**Finding a crystal with a wanted density of states near the Fermi level among crystals of space group Pmc2_1**

I searched 8 crystals of space group Pmc2_1 for a density of states near the Fermi level of 0.67 states/eV per atom, allowing 0.02 states/eV per atom. The calculations were made with PW91 in GPAW, one candidate after another. The crystal structures had been relaxed beforehand with PBE. The table below lists the mean atomic mass of each candidate, which was known beforehand:

```
candidate	mean atomic mass (u)
ZrHfSi2	81.5
ZrTiSi2	48.8
YTiCoNi	63.6
YScCoNi	62.9
NiIrSi2	76.8
NiPtSi2	77.5
ZnCuS2	48.3
Pt2SiGe	122.7
```

In earlier results for crystals of space group Pmc2_1, the mean atomic masses and densities of states near the Fermi level mostly move in opposite directions, a higher mean atomic mass going with a lower density of states near the Fermi level. I used this when choosing among the candidates.

I began with NiPtSi2, whose density of states near the Fermi level came out as 0.25 states/eV per atom.

The result being too low, the next candidate was ZrTiSi2, which has a lower mean atomic mass (48.8 u). It gave 0.31 states/eV per atom.

This value is too low. A lower mean atomic mass was called for, so I chose ZnCuS2, at 48.3 u, which gave 0.67 states/eV per atom.

That result identifies the crystal I was looking for, and no further candidates were examined.